The pressure at which Mg2GeO4 (spinel) reaches a target volume per atom

The aim was to find the pressure that brings the volume per atom of Mg2GeO4 (spinel) to 10.04 Å³, within 0.02 Å³. The calculations used rigid-ion Morse in LAMMPS. No setting other than 0, 3, 6 and 9 GPa is accessible to the calculations.

We started at 0 GPa and obtained 10.37 Å³. So far the result is too high. It is known that pressure lowers the volume per atom. The search therefore moves to 6 GPa. There the value is 10.04 Å³. This lies within the tolerance of the target value. No further runs are needed.